# Search over share of Ag replaced by Cu for a set lattice parameter b of CdAg2I4 (I-42m)

The question is which share of Ag replaced by Cu brings the lattice parameter b of CdAg2I4 (I-42m) to 8.9031 Å, within 0.0300 Å. Calculations with HSE06 in VASP 6.6.1 answer it. The set of possible settings is limited to 0, 25, 50, 75 and 100 %.

Run one is at 25 %. It gives 9.1895 Å. The value exceeds the target. One run cannot show which way to go. A second run at 0 % gives 9.3523 Å. A straight line through the last two results points to roughly 69 %. The next run uses 75 %, the nearest setting. It yields 8.8995 Å. The result lies within the tolerance. No further runs are needed.